### The density of LaIrP (I4_1md) as a function of biaxial strain in the (110) plane: locating the target

The question for LaIrP (I4_1md) is at which biaxial strain in the (110) plane its density reaches 9.98 g/cm³, within 0.01 g/cm³. We are answering it with PET-OMAD-S calculations in UPET 0.3.1. Only -2.25, -1.5, -0.75 and 0 % are open to us as settings for the runs.

First up is the run at 0 %, which gives 9.91 g/cm³.

Our current value is too low, and stretching a crystal usually lowers its density. That tells us which side to search, so the next setting was -1.5 %, giving 9.98 g/cm³. This meets the target of 9.98 g/cm³ within the tolerance, and the search is finished.